The question here is which of 11 crystals of space group R3 has a formation energy of -3.327 eV/atom, within 0.100 eV/atom. The formation energy is calculated for one candidate at a time with PBE in VASP 6.6.1.

Earlier calculations already provide the volume per atom for every candidate, and these values are collected in the following table.

| candidate | volume per atom (Å³) |
|---|---|
| AlGa2As3 | 23.692 |
| InCuSn2O6 | 12.958 |
| KNaP2O6 | 11.486 |
| MgBe4Au3 | 13.264 |
| CoNi2WO6 | 10.465 |
| V3GaO6 | 20.996 |
| MnBiO3 | 12.563 |
| LaLuAl2O6 | 10.780 |
| AlGa4In3O12 | 11.050 |
| LuYAl2O6 | 10.377 |
| Si7C | 15.948 |

Earlier results for crystals of space group R3 indicate that a larger volume per atom mostly goes with a higher formation energy, and the workflow uses this to choose among the candidates. The first candidate is MnBiO3, whose formation energy comes out as -1.422 eV/atom. This is too high, so the next candidate should have a smaller volume per atom. The choice is LuYAl2O6, whose volume per atom is 10.377 Å³, and it gives -3.271 eV/atom. This crystal is therefore the one the search was looking for, and the search ends after two runs.